Among 11 crystals of space group C2/m, I looked for one with a formation energy of -1.015 eV/atom, give or take 0.070 eV/atom. Each candidate was calculated separately with optB88-vdW in SIESTA 5.4.2. The table lists the mean atomic mass of each candidate, which was known beforehand:

| candidate | mean atomic mass (u) |
|---|---|
| TiSiSn2O8 | 37 |
| TaNb4As5 | 93 |
| InCuCl4 | 53 |
| MgGeO3 | 29 |
| AlGaInN3 | 42 |
| Zr2TiSiO8 | 32 |
| TaNb4N5 | 62 |
| TaNb4P5 | 71 |
| Ta5MoC6 | 89 |
| NaLi2Bi3S6 | 71 |
| Ta5CrC6 | 86 |

Earlier results for crystals of space group C2/m show that a higher mean atomic mass mostly goes with a higher formation energy, so that's a useful guide for picking the next candidate.

1. First up: Ta5CrC6, with a formation energy of -0.590 eV/atom.
2. That's above the target. Next is TaNb4P5, whose mean atomic mass is lower at 71 u, and it gives -0.618 eV/atom.
3. Since the result is above the target, I picked a crystal with a lower mean atomic mass, InCuCl4 with 53 u, and got -1.058 eV/atom.

This crystal fits -1.015 eV/atom, which means the search is over after three runs.